## Search over strain along [11-20] under uniaxial stress for a wanted mean nearest-neighbour distance of Co6WMo (P-6m2)

The strain along [11-20] under uniaxial stress at which the mean nearest-neighbour distance of Co6WMo (P-6m2) reaches 2.4755 Å, within 0.0020 Å, was determined by calculations with MACE-MPA-0 in MACE. Calculations are restricted to the settings -2, -1, 0, +1 and +2 %, and no others can be run.

A first run was made at −2 % and gave 2.4578 Å.

It is known that stretching a crystal usually moves its atoms apart. With the current value too low, the search was therefore moved to −1 %, where 2.4753 Å was found.

With this result the target of 2.4755 Å is reached within the tolerance, and the search was ended after two runs.